## Locating a desired elastic constant C13 among crystals that contain bismuth

The aim was to identify which of 11 crystals that contain bismuth had an elastic constant C13 of 34.8 GPa within 3.0 GPa. Candidates were calculated one after the other with SevenNet-0 in SevenNet.

Prior calculations supplied the volume per atom for the candidates, which is tabulated as follows.

```
candidate     structure  volume per atom (Å³)
GaIn2BiSe6           R3                 26.93
Sc2RuBiO6            R3                 12.71
Sr4Bi2O          I4/mmm                 32.20
LiBiO3             R-3c                 12.69
ZnSnBi2O6            R3                 13.99
LaScAlBiO6           R3                 13.39
Na6BiP            P-6m2                 27.85
Ti3Nb3Bi2           R32                 19.13
LaAg2BiSe2O2       P4mm                 20.16
Fe2RuBiO6            R3                 12.09
Ti2RuBiO6            R3                 11.67
```

Candidates were chosen according to earlier findings for crystals that contain bismuth, in which a larger volume per atom mostly accompanied a lower elastic constant C13.

1. We began with LiBiO3, which gave 66.4 GPa.
2. The value lay above the target, and the search moved to a larger volume per atom. The candidate LaAg2BiSe2O2, with a volume per atom of 20.16 Å³, gave 44.3 GPa.
3. Since the value exceeded the target, the next candidate was chosen with a larger volume per atom. The calculation for GaIn2BiSe6 (26.93 Å³) yielded 34.7 GPa.

This value fell within the tolerance, so the crystal was accepted and the search was concluded.